**Strain along [0001] under uniaxial stress at which Sc2Fe17C3 (R-3m) attains the wanted net spin moment per atom**

Sought is the strain along [0001] under uniaxial stress at which Sc2Fe17C3 (R-3m) has a net spin moment per atom of 1.28 μB, within 0.01 μB. Calculations with revPBE in GPAW with local orbitals are used. All structures had been relaxed with PBEsol before the values were calculated. The settings available for runs are limited to -1.2, 0, +1.2 and +2.4 %.

Starting at +1.2 %, the result is 1.34 μB. The value is too high. To find which way to go, a run at −1.2 % is made, giving 1.28 μB. This is within the tolerance, and the search ends.